Aim: among 12 films with (100) faces, find one with an ionisation energy of 4.6 eV, within 0.1 eV. Candidates are calculated one by one with PBE in GPAW 26.7.0.

The table lists the band gap for each candidate, taken from earlier calculations.

```
candidate	crystal structure	film	band gap (eV)
Ga4SbAsP2(100)	–	8 Å, Sb at the surface	1.455
CdHgS2(100)	Pmn2_1	12.7 Å	1.066
ZnAg2SiSe4(100)	I-4	9.0 Å	1.311
YSc5N6(100)	C2/m	9.7 Å	0.443
Si3Sn(100)	Pmma	6.0 Å, H-capped	0.917
NbSi2BiO8(100)	I-4m2	10.3 Å	1.748
NaLaTi2O6(100)	I-42m	10.9 Å	2.487
SiGe5(100)	Imm2	8.1 Å, H-capped	1.041
Pb4TeS3(100)	C2/m	7.1 Å	0.444
BaSrF4(100)	Pmn2_1	4.0 Å	6.402
HfNF(100)	Pmn2_1	5.0 Å	2.179
TiO2(100)	C2/m	11.7 Å	2.818
```

Earlier results for films with (100) faces show that those with a larger band gap mostly have a higher ionisation energy. This guides the choice here, though the rule is drawn from films with (100) faces only.

The search starts with NaLaTi2O6(100), whose ionisation energy comes out at 6.3 eV.

Since the value is too high, YSc5N6(100) is chosen for its smaller band gap of 0.443 eV. Its result is 3.4 eV.

A straight line through the two latest results meets the target at a band gap of about 1.289 eV. ZnAg2SiSe4(100) (1.311 eV) is the nearest still untried, and it gives 5.6 eV.

A straight line through the last two results puts the target at a band gap of about 0.916 eV. Of those left, Si3Sn(100) comes nearest (0.917 eV) and gives 4.6 eV.

That result meets the target of 4.6 eV, and the search stops after four runs.